Which biaxial strain in the (0001) plane gives CoNiCu2 (P3m1) a volume per atom of 10.726 Å³, within 0.020 Å³? Calculations with PBEsol in GPAW will tell us. Here the choice is fixed in advance: a run is possible at -2.4, -1.6, -0.8 and 0 % and at no other setting.

First we try 0 %, which gives 10.894 Å³.

With the value too high, and given that stretching a crystal usually gives it more volume, the next setting to try is −0.8 %. It gives 10.775 Å³.

That went the right way but not far enough, so we go on to −2.4 %, which gives 10.536 Å³.

With the target somewhere between −2.4 % and −0.8 %, we pick −1.6 % between them, and the result is 10.656 Å³.

Neither −1.6 % nor −0.8 % gets within the tolerance, even though 10.726 Å³ lies between their results and they are neighbouring settings. So no setting fits. −0.8 % is the nearer one at 10.775 Å³, and a straight-line estimate gives about −1.13 %.